### A crystal with a chosen longitudinal speed of sound among crystals of space group P4/mmm

Among 12 crystals of space group P4/mmm, which one has a longitudinal speed of sound of 2.2 km/s to within 0.2 km/s? I find out by calculating candidates one by one with PET-OMAD-S, in UPET. The following table collects the mean nearest-neighbour distances of the candidates, taken from earlier calculations.

```
candidate    mean nearest-neighbour distance (Å)
Ca6SbPCl6                                  2.823
Nb2SiC                                     2.393
CsPbI2Cl                                   3.212
CaMgS2                                     2.718
CuPt                                       2.630
TiTaNbAl5                                  2.773
Ge2Sn2TeSe3                                2.924
Nb4CN3                                     2.182
Al2AsP                                     2.571
CsRbI2                                     3.739
Sc2AlBN4                                   1.943
YTi2S4I                                    2.446
```

In earlier results for crystals of space group P4/mmm, crystals with a larger mean nearest-neighbour distance mostly had a lower longitudinal speed of sound. I rely on this when picking the next candidate.

TiTaNbAl5 comes first and gives 6.0 km/s.

The value exceeds the target. Next comes CsRbI2, with a larger mean nearest-neighbour distance of 3.739 Å, and it gives 2.1 km/s.

This crystal fits 2.2 km/s, and it ends the search after two runs.